## Target density of Ti3VO8 (C222): search over biaxial strain in the (100) plane

Calculations with PET-OMat-S in UPET 0.3.1 were used to determine the biaxial strain in the (100) plane at which the density of Ti3VO8 (C222) reaches 3.85 g/cm³, within 0.01 g/cm³. No settings other than -2.25, -1.5, -0.75 and 0 % were considered in the calculations.

The search is started at −1.5 %, where 3.87 g/cm³ is obtained. The next run used 0 %, which gave 3.82 g/cm³. This setting was chosen on the side indicated by physics, since stretching a crystal usually lowers its density and the preceding value was too high. By a linear estimate from the last two runs, the target lies at about −0.90 %. The run is made at the nearest available setting, −0.75 %, and gives 3.85 g/cm³. The deviation from the target is within the tolerance. The search was therefore closed.